Finding the strain along [001] under uniaxial stress that gives Ba3SrZr2O8 (Amm2) a chosen minimum direct gap

We look for the strain along [001] under uniaxial stress that brings the minimum direct gap of Ba3SrZr2O8 (Amm2) to 5.078 eV, with a tolerance of 0.007 eV, using HSE06@PBE calculations in GPAW. The crystal structures had been relaxed with r2SCAN before these calculations were carried out. Calculations can only be run at the following settings: -1.5, 0, +1.5 and +3 %.

The first calculation is made at -1.5 % and gives 5.023 eV. At the extreme setting the value is too low. With no setting further out to try, the search has to continue on the opposite side, and 0 % is the next candidate. Its result is 5.080 eV. This result is close enough to the target, so no further runs are needed.